**Which of the crystals of space group Pmmm has the formation energy we need**

My goal was to find, among 12 crystals of space group Pmmm, one whose formation energy comes to −1.821 eV/atom within 0.090 eV/atom. I ran PBE calculations in Quantum ESPRESSO 7.5 for one candidate at a time. I already had the mean nearest-neighbour distance of every candidate from previous calculations, listed below.

```
candidate   mean nearest-neighbour distance (Å)
TiVSi2                                   2.5508
BaSrHfNbO6                               2.2238
TiIr2RuO8                                1.9777
InCuAu2                                  2.8746
Ti4Al7Co                                 2.7196
Cr3SnO8                                  1.9291
TaZnB4                                   1.9903
TiAlCoPt                                 2.6233
Cu3Ru                                    2.5124
CoAgRu2                                  2.5267
SrZrRuPbO6                               2.1743
Cr3GeO8                                  1.9074
```

Earlier results for crystals of space group Pmmm show that those with a larger mean nearest-neighbour distance mostly have a higher formation energy, so I used that to guide my choice. The first candidate was Cu3Ru. Its formation energy is 0.211 eV/atom. The result exceeded the target, and a candidate with a smaller mean nearest-neighbour distance was chosen, Cr3GeO8 at 1.9074 Å. This gave −1.813 eV/atom. That makes this the crystal I was after, matching −1.821 eV/atom closely enough.